The volume per atom of ScAs (rock salt) as a function of share of As replaced by P

Using Quantum ESPRESSO with PBEsol, we search for the share of As replaced by P giving ScAs (rock salt) a volume per atom of 19.8 Å³, within 0.1 Å³. We can run at 0, 25, 50, 75 and 100 % only.

A first run at 100 % returns 18.1 Å³. Because the first run already sat at one end of the range and came out too low, the search can only move to one side. With 50 %, the result is 18.9 Å³. Going further in the same direction, 25 % returns 19.4 Å³. Next, a linear estimate: about 5 %. The nearest available setting is 0 %, and it gives 19.8 Å³. That is close enough to the target of 19.8 Å³, and the search stops here.